Biaxial strain in the (001) plane as a route to a target volume per atom in AlCu3Ag3Sn (Pm)

Calculations with r2SCAN in the unnamed code are used to find the biaxial strain in the (001) plane at which AlCu3Ag3Sn (Pm) has a volume per atom of 15.653 Å³. A deviation of up to 0.020 Å³ is accepted. Runs can only be done at 0, +1.2, +2.4 and +3.6 %.

The first run, at 0 %, gives 15.547 Å³. The current result is too low, and stretching a crystal usually gives it more volume. The search therefore continues with +1.2 %, which gives 15.641 Å³. That meets the target within the tolerance, so the search finishes with two runs.